Searching crystals that contain rubidium for a given minimum direct gap

This page records a search among 9 crystals that contain rubidium for a minimum direct gap of 3.080 eV (tolerance 0.200 eV). Each candidate was calculated individually with HSE06 as implemented in VASP. Structural relaxation was carried out beforehand with PBEsol, and the resulting structures were used without further change. The following table gives the previously known mean atomic mass for every candidate.

```
candidate	structure	mean atomic mass (u)
Rb2CuBiCl6	Fm-3m	66
Rb2Pd3Te4	Fddd	111
RbHO	P2_1/m	34
RbBr	CsCl type	83
RbCdSb	P4/nmm	107
CsRbSnI5Br	Imm2	117
Rb2Al2Sb2O7	P-3m1	45
RbSnI3	cubic perovskite	117
Rb4VGaF12	P-3m1	38
```

Earlier results for crystals that contain rubidium show that those with a higher mean atomic mass mostly have a smaller minimum direct gap. This tendency guides the choice of the next candidate.

1. For RbCdSb, the first candidate, the calculated minimum direct gap is 0.263 eV.
2. The value lies below the target. Rb2CuBiCl6, whose mean atomic mass is lower at 66 u, is therefore calculated next and gives 3.200 eV.

This is the crystal that was looked for, and the search concludes after two runs.